Among 11 crystals of space group Pmmm, one with a density of 4.6 g/cm³, within 0.3 g/cm³, is sought. Candidates are calculated one at a time with PBE in SIESTA 5.4.2.

Each candidate comes with a known mean atomic mass:

| candidate | mean atomic mass (u) |
|---|---|
| ZrTi2NbSi4 | 49.0 |
| Nb2WMoO8 | 49.5 |
| ZrTi2TaSi4 | 60.0 |
| Fe2NiPt | 91.4 |
| Zr2HfTaGe4 | 104.1 |
| NbCoNiIr | 100.7 |
| ZrTi2VSi4 | 43.8 |
| NiCuIrMo | 102.6 |
| SrCaTiNbO6 | 36.4 |
| TiCoNiIr | 89.4 |
| Sc3AlN4 | 27.2 |

Among crystals of space group Pmmm, a higher mean atomic mass mostly goes with a higher density, according to earlier results. The choice of candidate follows this. First up is Fe2NiPt, with a result of 11.8 g/cm³. That is too high, so a crystal with a lower mean atomic mass comes next: Sc3AlN4, with 27.2 u. It gives 4.2 g/cm³. Linear estimate from the last two results: a mean atomic mass of about 30.6 u. The closest remaining candidate is SrCaTiNbO6, at 36.4 u, giving 4.8 g/cm³. This crystal meets the target within the tolerance, which ends the search.